Target: a bulk modulus of 78.7 GPa for MgS (rock salt), within 0.7 GPa. I vary the share of S replaced by Se and calculate with PBEsol, using VASP 6.6.1. I have no settings other than 0, 50, 75 and 100 % to work with.

At 50 % the result is 71.5 GPa. Below the target. To find the direction, I add a run at 75 %. It gives 68.3 GPa.

Further from the target than before. I switch sides and run 0 %, which gives 79.1 GPa. That is within the tolerance, so I stop here. Between the runs, the exact target of 78.7 GPa would lie at about 2.6 %.